The aim is to find the pressure that brings the lattice parameter a of MoP (WC type) to 3.1741 Å, within 0.0040 Å. Each run is an LDA calculation in CP2K. For reference, the available settings are 0, 4, 8 and 16 GPa, and no others.

The search starts at 0 GPa, with a result of 3.1969 Å.

A value that is too high calls for a change of setting, and pressure usually shortens the lattice parameters. The next choice is 4 GPa, with a result of 3.1766 Å.

This lies within the tolerance, so the search ends after two runs.